The question here is at which biaxial strain in the (001) plane the density of Cs2CdPbBr6 (Fm-3m) reaches 4.60 g/cm³, within 0.01 g/cm³. We answer it with PBE+D3(BJ) calculations in CP2K 2026.2. The available settings are -2, -1, 0, +1 and +2 %, and no others can be run.

The first result, at 0 %, is 4.67 g/cm³. So far the result is too high. The physics helps here: stretching a crystal usually lowers its density. Following that, we go to +1 %, which gives 4.60 g/cm³. The target of 4.60 g/cm³ is met within the tolerance, and the search ends here.